The question here is the biaxial strain in the (100) plane at which the volume per atom of InCu7O4 (C2/m) comes to 13.861 Å³, within 0.007 Å³. It is answered by calculations with PBEsol in VASP. Calculations can be done at -3, -2, -1 and 0 % and at no other setting.

At 0 %, the first run gives 13.943 Å³.

It is known that stretching a crystal usually gives it more volume. With the current value too high, the search continues at -1 %, which yields 13.908 Å³.

A straight line through the last two runs reaches the target at about -2.3 %. The nearest setting available is -2 %, which gives 13.858 Å³.

This agrees with 13.861 Å³ to within the tolerance, and the search is complete.